At which pressure does the isotopically pure lattice thermal conductivity at 300 K of CaZn2As2 (P-3m1) reach 6.1 W/(m K), within 0.1 W/(m K)? Calculations with PBEsol in VASP are used to answer this question. Within this study, a crystal can be computed at 0, 2, 4 and 6 GPa only.

Starting at 6 GPa gives a value of 6.7 W/(m K). Since the first run already used an extreme setting and its result came out too high, there was no choice about the direction of the next step. That step was 4 GPa, with a result of 6.1 W/(m K). This meets the target within the tolerance, and two runs were needed in all.